## Setting the minimum direct gap of NaBiS2 (R-3m) by strain along [11-20] under uniaxial stress

This memo records a search for the strain along [11-20] under uniaxial stress at which NaBiS2 (R-3m) has a minimum direct gap of 1.490 eV, within 0.004 eV, using PBEsol in the unnamed plane-wave code. Runs are available only at the following settings: 0, +1, +2 and +3 %.

Starting at +3 %, the calculation gives 1.456 eV. The extreme setting used first gave a value below the target, so the search continues on one side only, with +2 %. The result is 1.489 eV. This satisfies the tolerance, so no further runs are needed. Total: two runs.